Candidates: 11 crystals of space group P6_3/mmc that contain carbon. Wanted: a transverse speed of sound of 4.04 km/s, allowing 0.10 km/s. Each is calculated in turn with PET-OMat-S in UPET. The mean atomic mass of each candidate is already known:

| candidate | mean atomic mass (u) |
|---|---|
| Zr3CN2 | 52.3 |
| ScTl3C3 | 99.2 |
| Hf2ZnC | 108.6 |
| HfNb4C3 | 73.3 |
| Nb4GeC3 | 60.0 |
| ScGa3C3 | 41.5 |
| Zr2NbC | 71.8 |
| ScWC2 | 63.2 |
| Zr2TaC | 93.9 |
| ScIn3C3 | 60.8 |
| C | 12.0 |

For crystals of space group P6_3/mmc that contain carbon, a higher mean atomic mass has mostly gone with a lower transverse speed of sound in earlier results. This guides the choice here.

The first crystal calculated is Zr2TaC, giving 2.45 km/s.

The value is too low, so the next pick has a lower mean atomic mass. HfNb4C3, with 73.3 u, gives 2.83 km/s.

Result below target. Next candidate ScWC2, whose mean atomic mass of 63.2 u is lower. It gives 4.09 km/s.

Match found: this is the crystal that was looked for. Search closed.